HfC (rock salt): tuning the Poisson's ratio through the share of C replaced by N

Calculations with CHGNet 0.3.0 in the chgnet package are used to find a share of C replaced by N for HfC (rock salt). At that setting, the Poisson's ratio should equal 0.4141 within 0.0040. Runs are possible at 0, 25, 50, 75 and 100 %, and at no other setting.

The first run, at 0 %, gives 0.3327.

The value from the first run is too low. That run used the outermost setting, so nothing lies further in that direction. We therefore turn to 50 %, and obtain 0.3789.

The value approached the target without reaching it. We therefore go on to 100 %, which yields 0.4145.

This lies within the tolerance of the target, so the search ends.

If we interpolate between the runs, exactly 0.4141 corresponds to about 99.4 %.